We look for the biaxial strain in the (001) plane that brings the volume per atom of Ba2TiSnO6 (Pmm2) to 13.73 Å³. A deviation of 0.02 Å³ is allowed. The method is PBE, in the unnamed code. The choice of setting is limited to -1.5, -0.75, 0, +0.75 and +1.5 %.

The calculation at 0 % comes first. It gives 13.94 Å³.

The current value is too high. Physics tells us that stretching a crystal usually gives it more volume. This points to -0.75 %, which gives 13.83 Å³.

Draw a straight line through the last two results. It meets the target near -1.43 %. So the next run is at -1.5 %, which gives 13.72 Å³.

The result is close enough to 13.73 Å³. The search ends after three runs.